## The density of crystals of three elements and the search for a target value

The question is which of 15 crystals of three elements reaches a density of 7.76 g/cm³, to within 0.20 g/cm³. Each candidate is calculated in turn using PET-MAD-S 1.6 in UPET. The candidates and their known mean atomic masses are listed in the table.

| candidate | structure | mean atomic mass (u) |
|---|---|---|
| TiSi2O6 | C222 | 22.2 |
| ZrTaSi4 | F222 | 64.1 |
| TlSbF8 | Amm2 | 47.8 |
| Al2Au2C3 | R3m | 69.1 |
| InAuPd2 | P4/mmm | 131.2 |
| BaSrF4 | P4/nmm | 50.2 |
| Cd5SeS4 | R3m | 76.9 |
| Ga2BiSb | P-4m2 | 117.5 |
| Hg4TeSe3 | Pmm2 | 145.9 |
| In2CN | P4/mmm | 63.9 |
| CaMgH4 | P4/mmm | 11.4 |
| Ti2NbN3 | I4/mmm | 38.4 |
| Cu3AsSe4 | I-42m | 72.7 |
| CdPbSe2 | P3m1 | 119.4 |
| CuPdO2 | R-3m | 50.5 |

The choice was guided by earlier results for crystals of three elements, among which those with a higher mean atomic mass mostly also have a higher density.

Starting with In2CN, the calculated density is 8.09 g/cm³. The result is above the target, so we choose a crystal with a lower mean atomic mass, namely BaSrF4 (50.2 u). It gives 4.64 g/cm³. Since the value is too low, the next candidate is CuPdO2, with a higher mean atomic mass of 50.5 u. Its result is 7.63 g/cm³. The search stopped here, since this crystal gives the required value within the tolerance.